## Biaxial strain in the (100) plane required for a given density of HfNb7C2N6 (Pmm2)

This search looks for the biaxial strain in the (100) plane that gives HfNb7C2N6 (Pmm2) a density of 9.15 g/cm³, allowing 0.03 g/cm³. All runs are done in UPET 0.3.1 with PET-OMat-S. Only the settings -3.6, -2.4, -1.2 and 0 % are accessible to the calculations.

Run 1 is made at 0 %. Result: 8.65 g/cm³. With the result too low, the search turns to the side indicated by physics: stretching a crystal usually lowers its density. Accordingly, -1.2 % is run next and returns 8.81 g/cm³. A straight line through the last two runs reaches the target at about -3.7 %. The nearest available setting is -3.6 %, which gives 9.15 g/cm³. This is within the tolerance of the target, and the search stops after three runs.